For Cs4SnS4 (P-43m), which share of S replaced by Te gives a mean nearest-neighbour distance of 2.8982 Å, within 0.0200 Å? Each run is a PBEsol calculation in VASP 6.6.1. The calculations can be done at 0, 25, 50, 75 and 100 % and at no other setting.

The search begins at 75 %, with a result of 3.0767 Å.

The result exceeds the target. To find the direction, a second run is made at 25 %. Result: 2.9665 Å.

Not far enough yet. Continuing in the same direction, the run at 0 % gives 2.8881 Å.

That meets the tolerance, and the search stops after three runs.